## Determination of the biaxial strain in the (0001) plane yielding a specified volume per atom for CaZnO2 (P3m1)

The question is at which biaxial strain in the (0001) plane the volume per atom of CaZnO2 (P3m1) comes to 11.21 Å³, within 0.03 Å³. It was answered by calculations with PBEsol using VASP 6.6.1. The settings available for the runs are limited to -2, -1, 0, +1 and +2 %.

Initially, a value of 11.36 Å³ was obtained at -1 %. Because stretching a crystal usually gives it more volume, a value that is too high indicates on which side the next setting should lie. Accordingly, -2 % was tried, with a result of 11.22 Å³. As this falls within the tolerance, no further settings were examined.